For NaMgF3 (Pnma), the density should be 2.960 g/cm³, within 0.004 g/cm³. Which biaxial strain in the (001) plane gives this? PET-OMat-S+D3(BJ) calculations in UPET 0.3.1 are used to find out. The available settings are 0, +0.75, +1.5 and +2.25 %, and no others.

The calculation at 0 % comes first. It gives 3.042 g/cm³. So far the value is too high. Since stretching a crystal usually lowers its density, we move to +1.5 %. The result is 2.986 g/cm³. The last two runs give a straight line. It reaches the target at about +2.20 %. We run at +2.25 %, the nearest setting, and get 2.959 g/cm³. This is within the tolerance of the target value. We stop here after three runs.